For InSb (wurtzite), we search for the thickness of a film with (10-10) faces that brings the band gap to 0.86 eV, within 0.02 eV. Each run uses r2SCAN in VASP. We use crystal structures that PBEsol relaxed beforehand. Only the settings 4, 8, 12 and 15.9 Å are available for a run, and the search stays within them.

The search begins at 8 Å, which gives 0.92 eV.

The value is too high, but one run cannot tell us the direction. So we try 12 Å and obtain 0.86 eV.

This meets the target of 0.86 eV within the tolerance, after two runs in total.